Which of 8 crystals that contain cadmium has a formation energy of 0.43 eV/atom, within 0.08 eV/atom? The formation energy is calculated with SevenNet-l3i5 in SevenNet, one candidate at a time. Values of the volume per atom from earlier calculations are collected below for all candidates.

| candidate | structure | volume per atom (Å³) |
|---|---|---|
| Zn3CdSe4 | Amm2 | 26.457 |
| CdSnAs2 | I-42d | 29.490 |
| Zn3CdO4 | P-43m | 13.460 |
| Cr2CdS4 | spinel | 19.659 |
| CdNi2Ru | Heusler | 13.812 |
| MgZnCd4N4 | P4/nmm | 15.483 |
| MgGa4CdO8 | F-43m | 11.414 |
| In2CdSiO6 | R-3 | 11.820 |

In earlier results for crystals that contain cadmium, crystals with a larger volume per atom mostly show a higher formation energy, and the candidates are chosen accordingly. First, CdNi2Ru is calculated, giving 0.26 eV/atom. MgZnCd4N4 follows, as its volume per atom of 15.483 Å³ is larger and the last result was too low. The result is 0.40 eV/atom. The search is complete, since this crystal's result is within the tolerance.